What share of As replaced by P gives In2SbAs (P3m1) the mean nearest-neighbour distance we are after

The aim was a mean nearest-neighbour distance of 2.6236 Å for In2SbAs (P3m1), within 0.0030 Å, by adjusting the share of As replaced by P. All runs were PBEsol calculations in VASP 6.6.1. The calculations can only be run at 0, 25, 50, 75 and 100 %.

I started at 50 %, which gave 2.6446 Å.

Too high, then, though from one point there's no telling which way to go. I therefore did a second run at 75 %, which came out at 2.6328 Å.

A straight line through the last two runs reaches the target at about 94 %. The nearest available setting is 100 %, which gave 2.6217 Å.

That falls within the tolerance, so no further runs were needed.